Picking a crystal from crystals of three elements by its minimum direct gap

Which of these 12 crystals of three elements has a minimum direct gap of 5.273 eV, within 0.300 eV? I calculated the minimum direct gap with G0W0@PBEsol in VASP 6.6.1, one candidate at a time. The crystal structures were relaxed with r2SCAN before these calculations. The table below lists the mean atomic mass of each candidate, which was already known.

| candidate | structure | mean atomic mass (u) |
|---|---|---|
| LaNbSe4 | I4_1/a | 91.3 |
| CsPbBr3 | cubic perovskite | 116.0 |
| Li2SnF6 | P321 | 27.4 |
| Na3YF6 | Fm-3m | 27.2 |
| TlBiS2 | R-3m | 119.4 |
| CsInS2 | I4/mcm | 78.0 |
| ScAlO3 | cubic perovskite | 24.0 |
| In4AsP3 | Pm | 78.4 |
| RbZnF3 | cubic perovskite | 41.6 |
| LaAlO3 | Imma | 42.8 |
| CaZrO3 | cubic perovskite | 35.9 |
| GaBN2 | P-4m2 | 27.1 |

In earlier results for crystals of three elements, the minimum direct gap is mostly smaller when the mean atomic mass is higher. This trend guides the choice.

The search starts at CsInS2, whose minimum direct gap is 3.439 eV. That is too low, so next is a crystal with a lower mean atomic mass: LaAlO3, with 42.8 u. It gives 5.242 eV. This crystal is the match, and the search is finished after two runs.